### The longitudinal speed of sound of crystals that contain lead and the selection of a candidate

The question was which of 14 crystals that contain lead had a longitudinal speed of sound of 2.719 km/s, within 0.100 km/s. The longitudinal speed of sound was calculated with PBE in VASP 6.6.1, one candidate at a time.

Before the search, the mean atomic mass of every candidate was available. These values are listed in the table that follows.

| candidate | mean atomic mass (u) |
|---|---|
| Ba3PbSe4 (Pm-3m) | 116.88 |
| Ba2TiPbO6 (P4mm) | 62.57 |
| Pb4Te3S (Pm-3m) | 155.46 |
| SrTi2PbO6 (Pmm2) | 48.65 |
| LaPb3 (Cu3Au type) | 190.13 |
| V2Pb2O7 (Fd-3m) | 57.12 |
| Pb3SeS2 (I4/mmm) | 127.45 |
| CdAg2Pb (Pmm2) | 133.84 |
| Zn2PbN2 (P-3m1) | 73.19 |
| Pb5SeS4 (Immm) | 124.32 |
| SnPb4Se5 (I4/mmm) | 134.24 |
| CdPb2Se3 (P-3m1) | 127.29 |
| TaAlPb2O6 (P4/mmm) | 71.83 |
| Sn3PbTe4 (Pm-3m) | 134.22 |

Previous results had indicated that, among crystals that contain lead, a higher mean atomic mass usually meant a lower longitudinal speed of sound, and candidates were chosen with this in view.

For Ba2TiPbO6, the first candidate, the longitudinal speed of sound was 5.266 km/s.

As the value was above the target, Pb4Te3S was calculated next, having a higher mean atomic mass, 155.46 u. It gave 3.101 km/s.

Too high a value led to LaPb3, whose mean atomic mass of 190.13 u was higher. The calculation gave 2.707 km/s.

This crystal matched the target, and the search was complete after three runs.